Calculations with LDA (SIESTA) are used to find the biaxial strain in the (111) plane that brings the density of Al (fcc) to 2.784 g/cm³, within 0.004 g/cm³. Calculations are available only at the following settings: -0.8, 0, +0.8 and +1.6 %.

The first run, at -0.8 %, gives 2.870 g/cm³. The current value is too high. Since stretching a crystal usually lowers its density, the next run uses 0 % and gives 2.844 g/cm³. Taking the last two results as linear gives about +1.85 % for the target. The nearest available setting is +1.6 %, with 2.787 g/cm³. The target of 2.784 g/cm³ is thus reached within tolerance after three runs.